Goal: a Debye temperature of 508.90 K ± 10.00 K among 11 crystals that contain tungsten. Candidates are calculated one by one (CHGNet 0.3.0, the chgnet package).

From earlier calculations, the candidates have the following mean nearest-neighbour distances.

```
candidate,structure,mean nearest-neighbour distance (Å)
MgCdW2O8,P2,1.934
WSn3O8,P2,2.022
HfWO5,Pmma,1.942
Hf2WSiO8,P2,1.917
TaWO5,Amm2,1.933
GaCuW2O8,P2,1.919
WN,wurtzite,2.041
ZnCdW2O8,P2,1.933
W3Mo,P4/mmm,2.757
WGeO5,Pmma,1.905
WSiO4,P-42_1m,1.831
```

Earlier results for crystals that contain tungsten show that those with a larger mean nearest-neighbour distance mostly have a lower Debye temperature. This guides the choice.

First: Hf2WSiO8, giving 393.96 K.

Too low, hence WSiO4, with mean nearest-neighbour distance 1.831 Å, which is smaller. It gives 499.27 K.

This matches 508.90 K within the tolerance, so this crystal is the one looked for.